**Screening crystals of four elements by mean nearest-neighbour distance**

Here is the search for a mean nearest-neighbour distance of 2.45 Å, within 0.01 Å, among 11 crystals of four elements. The mean nearest-neighbour distance was calculated for one candidate at a time, with PBE+D3(BJ) in VASP. Here are the candidates with their mean atomic mass, which we already know:

| candidate | structure | mean atomic mass (u) |
|---|---|---|
| WMo3Te4Se4 | P3m1 | 108.16 |
| PtSn2SeS5 | Cm | 74.64 |
| YTaBr5Cl3 | P1 | 77.57 |
| ReSnSe3S | P3m1 | 95.65 |
| Nb2W2SeS7 | P3m1 | 71.41 |
| BaBiS2F | P4/nmm | 85.89 |
| Zr5AsPTe4 | R3m | 97.49 |
| TiMo2SeS5 | P3m1 | 53.23 |
| ZrTiTeSe3 | P2_1/m | 83.93 |
| VWSeS3 | P3m1 | 68.32 |
| HfW3Te2Se6 | Pmm2 | 121.59 |

For crystals of four elements, previous results suggest that where the mean atomic mass is higher, the mean nearest-neighbour distance is mostly larger too. I let that guide the search.

First up was ReSnSe3S, at 2.59 Å. Being above the target, this pointed towards a lower mean atomic mass, so I took Nb2W2SeS7 next, with a mean atomic mass of 71.41 u, and got 2.45 Å. So this is the crystal in question, and the search ended after two runs.